Using FLEUR with revPBE, we search for the strain along a shortest lattice vector under uniaxial stress at which the minimum direct gap of HfS2 (single layer) equals 2.09 eV within 0.01 eV. Structural relaxation was done beforehand, with PBEsol. The runs are restricted to 0, +1, +2 and +4 %, and no other settings can be used.

The first run, at +2 %, gives 1.94 eV. This lies below the target, and one point alone does not tell us which way to move. At +1 % we obtain 2.02 eV. From a straight line through the two most recent points, the target lies near +0.1 %. At 0 %, the nearest available setting, the result is 2.09 eV. The target of 2.09 eV is met within the tolerance, and the search ends here.